Searching among crystals of space group C2/m for a given band gap

Which of 13 crystals of space group C2/m has a band gap of 2.3 eV, within 0.2 eV? The band gap is calculated for one candidate at a time with r2SCAN in the unnamed code.

Earlier calculations give the mean nearest-neighbour distance of each candidate, as listed below.

```
candidate   mean nearest-neighbour distance (Å)
BaW2Se6                                  2.5459
Cd4Pt3                                   2.7217
NbWSi4                                   2.6348
Sc2Ga2InN5                               2.1545
BaSnP2O8                                 1.6774
HfGeO4                                   1.8344
Pd5Si3Ge2                                2.4251
CaMgSe2                                  2.6799
ZnSiO3                                   1.7576
Ga3Pd7                                   2.5380
LuNbO4                                   1.9598
Ta2WC3                                   2.2039
YSc2N3                                   2.2801
```

For crystals of space group C2/m, earlier results suggest that the band gap is mostly smaller where the mean nearest-neighbour distance is larger. The choice of candidates follows this trend.

The calculation for BaW2Se6, the first candidate, gives 0.7 eV.

The value falls short of the target. Next is YSc2N3, which has a smaller mean nearest-neighbour distance (2.2801 Å), and it gives 0.4 eV.

The result for YSc2N3 moved away from the target, against the rule of thumb, so the mean nearest-neighbour distance is not all that counts. The search continues. To bring the value up, a crystal with a smaller mean nearest-neighbour distance is chosen: LuNbO4, at 1.9598 Å. It gives 3.8 eV.

Joining the last two results with a straight line points to a mean nearest-neighbour distance of roughly 2.1011 Å. Of those left, Sc2Ga2InN5, at 2.1545 Å, is nearest. It gives 2.4 eV.

That matches the target of 2.3 eV, and the search stops with this crystal.